At which biaxial strain in the (110) plane does the volume per atom of AlFe (CsCl type) reach 11.667 Å³, within 0.030 Å³? This is answered by calculations with PBEsol in Quantum ESPRESSO 7.5. The admissible settings are -2, -1, 0, +1 and +2 %, and no values between them are computed.

We begin at 0 %, which yields 11.514 Å³. So far the value is too low. It is known that stretching a crystal usually gives it more volume. The search therefore moves to +2 %, with the result 11.851 Å³. From a linear estimate based on the last two runs, the target should be reached at roughly +0.9 %. The nearest available setting is +1 %, so the next run is made there. It gives 11.684 Å³. This meets the target of 11.667 Å³ within the tolerance. The search is complete.